The question now is which of 12 crystals of space group R-3m has a minimum direct gap of 1.31 eV, to within 0.20 eV. I calculate the minimum direct gap with PBE0@PBE in GPAW, one candidate at a time. The geometries used here come from an earlier relaxation with PBE+D3(BJ), which is a different method. For every candidate the mean atomic mass is known in advance, as the following table shows.

| candidate | mean atomic mass (u) |
|---|---|
| CdCl2 | 61 |
| Bi2S3 | 103 |
| GaS | 51 |
| Y2Se3 | 83 |
| Sb2TeSe2 | 106 |
| Bi2TeSe2 | 141 |
| Bi3SbTe6 | 151 |
| CdBr2 | 91 |
| Bi2Te3 | 160 |
| La2Se3 | 103 |
| CdI2 | 122 |
| Bi3SbS6 | 94 |

I rely on a pattern seen earlier for crystals of space group R-3m: those with a higher mean atomic mass mostly show a smaller minimum direct gap. The first candidate is GaS. It gives 2.91 eV. Since the value lies above the target, I choose a crystal with a higher mean atomic mass. This is CdBr2 (91 u), which gives 4.76 eV. The rule of thumb does not hold for CdBr2, whose result moved away from the target. Evidently the mean atomic mass is not everything. The search goes on. Since the value lies above the target, I choose a crystal with a higher mean atomic mass. This is Bi2Te3 (160 u), which gives 0.97 eV. Drawing a straight line through the two latest points, I expect the target at a mean atomic mass of about 154 u. I take Bi3SbTe6, at 151 u, the nearest one left, and obtain 0.93 eV. Contrary to what the rule of thumb suggests, Bi3SbTe6 is further from the target than before. The mean atomic mass alone does not settle the matter, so I go on. Since the value lies below the target, I choose a crystal with a lower mean atomic mass. This is Bi2TeSe2 (141 u), which gives 1.48 eV. This is close enough to the target of 1.31 eV, so I stop here with this crystal after five runs.